I looked for a crystal with a minimum direct gap of 1.44 eV, within 0.05 eV, among 11 films that contain tellurium, working through them one at a time with r2SCAN in VASP.

The following table gives the mean nearest-neighbour distance of all the candidates, as found in earlier calculations.

```
candidate,crystal structure,film,mean nearest-neighbour distance (Å)
CdSnPbTe3(11-20),P3m1,4.4 Å,2.91
Sn3Te2Se(010),C2/m,13.1 Å,2.89
Zn4HgTe5(11-20),R3m,6.5 Å,2.62
GeSnTe2(010),Cm,12.9 Å,2.83
CdHg2Te3(11-20),P3m1,9.2 Å,2.78
Pb4Te3S(100),C2/m,14.5 Å,2.96
GaInTeS2(010),Imm2,15.0 Å,2.41
GaIn3Te2Se2(100),C2,4.1 Å,2.66
Hg2TeSe(11-20),R3m,4.6 Å,2.65
ZnCd2Te2Se(010),Imm2,4.4 Å,2.61
ZnCdTe2(100),Pmn2_1,6.8 Å,2.65
```

Since earlier results for films that contain tellurium show that a larger mean nearest-neighbour distance mostly comes with a smaller minimum direct gap, I let this guide the choice.

1. To begin with I took GaInTeS2(010), which gave 2.17 eV.
2. Since the result was above the target, I moved to Hg2TeSe(11-20), with a larger mean nearest-neighbour distance of 2.65 Å, and got 1.45 eV.

That matches 1.44 eV, so this crystal is the one the search was after.